## Which of the crystals of space group P4/mmm reaches the wanted elastic constant C13?

Which of 12 crystals of space group P4/mmm has an elastic constant C13 of 131.5 GPa, within 6.0 GPa? We calculate the elastic constant C13 one candidate at a time with MACE-MPA-0 in MACE 0.3.16. Earlier calculations provide the formation energy of each candidate, listed below.

```
candidate  formation energy (eV/atom)
ZrTiCN                        −1.3069
TiTaCN                        −1.0944
Co2RhRu                        0.1332
Ti5Cu3                        −0.0985
Cr5Mo3                         0.0807
Ca2CuBiO4                     −1.7059
MnCo3                          0.0610
La2Al8Ru                      −0.4000
NbCo2Ir                       −0.3039
Fe9NiPd2                       0.0500
SrZrTeO2                      −2.2416
NbAlCo2                       −0.3733
```

Earlier results for crystals of space group P4/mmm show that those with a higher formation energy mostly have a higher elastic constant C13, and this guides the choice.

The search begins with MnCo3. Its elastic constant C13 is 138.9 GPa. The last value lies above the target, so the next candidate needs a lower formation energy. We choose Ti5Cu3 (−0.0985 eV/atom), which gives 125.9 GPa. With this result the crystal matches 131.5 GPa, and the search stops after two runs.